## Selecting from crystals that contain nickel by formation energy

Using r2SCAN in the unnamed code, we calculate the formation energy of 13 crystals that contain nickel one at a time until we find one that reaches -0.607 eV/atom within 0.030 eV/atom.

As a guide, the following table gives the known mean atomic mass of each candidate.

| candidate | mean atomic mass (u) |
|---|---|
| Cd4Ni (I4/mmm) | 101.67 |
| Ni3RuSi8 (Pm-3m) | 41.82 |
| Ti3Ni3SiGe2 (P-6) | 54.78 |
| Ti2CoNi2Si4 (P3m1) | 42.71 |
| InNi3Sn2 (P6/mmm) | 88.05 |
| Ga3Ni2 (P-3m1) | 65.31 |
| Al2Ni3Cu (P4/mmm) | 48.93 |
| Hf2Al3Ni (R-3m) | 82.77 |
| NiAu2Pt (P-6m2) | 161.93 |
| ZnNiSe2 (R-3m) | 70.50 |
| CoNi3Si4 (Pm) | 43.42 |
| Ni3CuO4 (Fmmm) | 37.95 |
| Ni4SiGe3 (Pm) | 60.09 |

Our choice is guided by earlier results for crystals that contain nickel, in which a higher mean atomic mass mostly went along with a higher formation energy.

For the first candidate, Ga3Ni2, the formation energy comes to -0.428 eV/atom.

Since the result is too high, CoNi3Si4 comes next. Its mean atomic mass of 43.42 u is lower. The calculation gives -0.472 eV/atom.

As the last result is too high, we pick Ni3CuO4, whose mean atomic mass of 37.95 u is lower, and find -0.980 eV/atom.

To raise the result, a candidate with a higher mean atomic mass is selected: Ti2CoNi2Si4 (42.71 u), giving -0.612 eV/atom.

The result lies close enough to the target of -0.607 eV/atom, and this crystal is therefore the one sought.